Calculations with PET-OMAD-S in UPET determine the pressure at which the lattice parameter a of Zr4HfO10 (Immm) comes to 3.5547 Å, within 0.0030 Å. Runs can be performed at 0, 3, 6 and 12 GPa and at no other setting.

At 6 GPa, the first result is 3.5476 Å. The value so far is too low. Since pressure usually shortens the lattice parameters, the next setting is 3 GPa, which gives 3.5606 Å. Between the neighbouring settings 3 GPa and 6 GPa, the results pass the target 3.5547 Å without either coming within the tolerance. Setting 3 GPa comes closest, with 3.5606 Å. By linear interpolation the target would be reached at about 4.4 GPa.